# Selecting a crystal with a prescribed longitudinal speed of sound from crystals of two elements

The search covers 14 crystals of two elements and seeks a longitudinal speed of sound of 3.630 km/s, within 0.200 km/s. The longitudinal speed of sound of each candidate is calculated separately with WC in GPAW 26.7.0.

For each candidate, the volume per atom is known from earlier calculations and is given below.

```
candidate	structure	volume per atom (Å³)
ZrZn3	Cu3Au type	16.1
BaSe	rock salt	35.4
Na3P	ReO3 type	41.1
ZnO	rock salt	9.7
MgTe	wurtzite	33.3
NbP	I4_1md	15.6
AlP	rock salt	16.0
HfZn	CsCl type	17.3
SiSn	zinc blende	26.9
SiGe	zinc blende	21.4
VZn3	Cu3Au type	13.4
Mg2C	antifluorite	13.3
PbSe	rock salt	28.3
TaC	rock salt	11.0
```

Among crystals of two elements, a larger volume per atom mostly goes with a smaller value of longitudinal speed of sound, according to earlier results. The search makes use of this.

For VZn3, the first candidate, the calculation gives 5.505 km/s. Too high a value calls for a larger volume per atom, so SiSn (26.9 Å³) follows. It gives 4.998 km/s. Because the result is too high, BaSe is calculated next. Its volume per atom of 35.4 Å³ is larger, and it yields 3.744 km/s. This crystal matches the target 3.630 km/s, so the search stops here after three runs.